The aim is to find, among 13 films with (11-20) faces, a crystal whose surface energy is 1.06 J/m² within 0.09 J/m². Each candidate is calculated in turn with PET-OMat-S in UPET. From earlier calculations, the mean nearest-neighbour distance of every candidate is already known.

```
candidate          crystal structure    film  mean nearest-neighbour distance (Å)
Zr2FeRuSe2(11-20)                R3m   8.4 Å                               2.4747
Ga3SbAsP(11-20)                 P3m1   4.1 Å                               2.4206
Al2SbP(11-20)                   P3m1  14.3 Å                               2.4438
Al3GaSb4(11-20)                  R3m   8.7 Å                               2.6831
MgZnHgTe3(11-20)                P3m1   6.7 Å                               2.7126
Al2BiAs(11-20)                   R3m   6.4 Å                               2.5501
InAgS2(11-20)                   R-3m   3.8 Å                               2.3668
InCuO2(11-20)                   P3m1   3.4 Å                               1.9668
TaN(11-20)                   WC type   8.8 Å                               2.1524
Ta2AlC(11-20)                   R-3m   9.2 Å                               2.3016
CoPdO2(11-20)                   R-3m   5.7 Å                               1.9153
Li2S(11-20)                 P6_3/mmc   9.7 Å                               2.3050
ZnSiN2(11-20)                   P3m1   6.1 Å                               1.7628
```

Within films with (11-20) faces, mean nearest-neighbour distance and surface energy mostly move in opposite directions in earlier results, with a larger mean nearest-neighbour distance giving a lower surface energy. This guides which candidate comes next.

1. InCuO2(11-20) comes first. Its surface energy is 0.45 J/m².
2. That lies below the target. Choosing a smaller mean nearest-neighbour distance leads to ZnSiN2(11-20), at 1.7628 Å, which gives 1.03 J/m².

Its result matches the target of 1.06 J/m² within the tolerance, and the search stops after two runs.